Target for this search: a band gap of 1.98 eV, within 0.08 eV, among 15 crystals of four elements. The candidates are calculated one by one with PBE+D3 in CP2K 2026.2. Prior to these calculations, all structures had been relaxed using PBE. The following table gives the known mean atomic mass of each candidate.

| candidate | structure | mean atomic mass (u) |
|---|---|---|
| Al2GaIn3N6 | Cm | 46 |
| GaInBiI | P6_3mc | 130 |
| BaZnSbF | P4/nmm | 86 |
| ZnCdTeSe | Pmm2 | 96 |
| Cu2HgSnS4 | I-42m | 72 |
| GaInSbAs | Pm | 95 |
| Cs2NaAuCl6 | I4/mmm | 70 |
| BaSrAl7Ge | P4mm | 49 |
| Al2BAs2P | I-4m2 | 41 |
| AlGa3Bi2As2 | Cm | 100 |
| AlGaInN3 | P3m1 | 42 |
| BaCuB2O5 | C2 | 34 |
| Cs2ZnSnBr6 | I4/m | 93 |
| CaLiGaF6 | P-31c | 26 |
| Mg2ZnCdO4 | P4mm | 36 |

Previous results for crystals of four elements point to an opposing tendency, namely that a higher mean atomic mass mostly accompanies a smaller band gap. This informs the choice.

The search began with GaInSbAs. Its band gap came out as 0.00 eV. The result falls short of the target. The next candidate is therefore BaSrAl7Ge, whose mean atomic mass is lower at 49 u. Its result was 0.00 eV. The value lies below the target. The next calculation was for CaLiGaF6, which has a lower mean atomic mass (26 u), and the result was 6.38 eV. A linear estimate from the last two results placed the target at a mean atomic mass of about 42 u. The nearest candidate left was AlGaInN3 (42 u), which gave 0.77 eV. The straight line through the two latest results met the target at a mean atomic mass of about 39 u, and Al2BAs2P, at 41 u, was the nearest candidate left. It gave 0.86 eV. As the value is too low, the search moved to a lower mean atomic mass, choosing BaCuB2O5 (34 u). The calculation gave 2.02 eV. The result matches the target of 1.98 eV, so this is the crystal that was looked for. The search took six runs.